The aim is to find the pressure at which the band gap of YGa2N3 (Cm) reaches 2.52 eV, within 0.02 eV, using HSE06@PBE calculations in GPAW 26.7.0. These results rest on structures relaxed earlier with PBEsol. For now, the runs are limited to the settings 0, 2.5, 5 and 7.5 GPa.

A first run at 0 GPa comes out at 2.35 eV. Too low at the extreme setting means the remaining settings are all on one side. The next run uses 2.5 GPa and returns 2.42 eV.

The linear estimate through the last two points is about 6.1 GPa. At 5 GPa, the nearest setting available, the result is 2.49 eV. Since the value moved the right way but fell short, 7.5 GPa is tried next, with a result of 2.57 eV. No available setting gives a result within the tolerance. The target 2.52 eV falls between the results for 5 GPa and 7.5 GPa, two neighbours, and 5 GPa comes closest at 2.49 eV. Interpolating in a straight line gives about 5.9 GPa.